Which of the films with (11-20) faces has the wanted electron affinity?

Which of these 10 films with (11-20) faces has an electron affinity of 4.44 eV, within 0.08 eV? To answer that, the candidates were calculated one at a time with PBE in CP2K. The crystal structures themselves had been relaxed beforehand with a different method, PBEsol.

Here is the band gap of each candidate, taken from earlier calculations:

```
candidate,crystal structure,film,band gap (eV)
Si3Ge(11-20),R3m,"5.8 Å, H-capped",1.622
MgSiN2(11-20),P3m1,9.3 Å,1.774
Pb5SeS4(11-20),R-3m,4.2 Å,1.669
Si2PbC3(11-20),P3m1,6.6 Å,0.393
YAlN2(11-20),P3m1,3.5 Å,1.871
Ge2TeSe(11-20),R3m,4.0 Å,0.626
InBAs2(11-20),P3m1,7.5 Å,0.462
GaIn2SbAs2(11-20),P3m1,8.6 Å,0.819
LiGaO2(11-20),R-3m,8.7 Å,2.635
NaNbO3(11-20),R3c,5.5 Å,3.353
```

Among films with (11-20) faces, a larger band gap has mostly gone with a smaller electron affinity in earlier results. I used that to guide the choice.

I started with GaIn2SbAs2(11-20), which gives 3.92 eV. Since the value falls short, the next candidate is Si2PbC3(11-20), whose band gap of 0.393 eV is smaller. The result is 4.62 eV. A linear estimate from the last two runs gives a band gap of roughly 0.503 eV. The nearest crystal still available is InBAs2(11-20) (0.462 eV), with a result of 4.09 eV. So the search ends here with no hit. It is worth seeing how that conclusion is reached. The results and the guiding rule together say the wanted crystal should have a band gap between 0.393 eV and 0.462 eV, and when I checked the candidates we had not run yet, none of them fell between those values. The closest result was Si2PbC3(11-20)'s, at 4.62 eV.